For ZnSe (zinc blende), the lattice parameter a should reach 5.9751 Å, within 0.0100 Å. The task is to find the share of Zn replaced by Mg at which this happens. Each run is a rev-vdW-DF2 calculation in CP2K 2026.2. Runs are possible only at the following settings: 0, 25, 50, 75 and 100 %.

The first calculation is at 75 %. The result is 5.9444 Å. This is too low. One result is not enough to tell which way to change the setting. I therefore tried 25 %, which gives 5.8007 Å. The last step went the wrong way. So the next run is at 100 %, on the other side. It gives 6.0171 Å. Between 75 % and 100 % there is no further setting. The target of 5.9751 Å lies between their two results. Still, both are outside the tolerance. Of the two, 75 % comes closest with 5.9444 Å. A linear estimate gives about 86 % for the target.